The question here concerns Ba2ZrTiO6 (P4/mmm): what strain along [110] under uniaxial stress brings its band gap to 2.249 eV, give or take 0.004 eV? Calculations with PBEsol, carried out in Quantum ESPRESSO, provide the answer. The settings available for the runs are limited to -3, -2, -1 and 0 %.

A first calculation at −2 % returns 2.223 eV. Because the value falls short of the target and one point alone does not reveal the trend, we add a run at −1 %, which yields 2.251 eV. The result is close enough to the target value of 2.249 eV to fall within the tolerance, and the search is complete after two runs.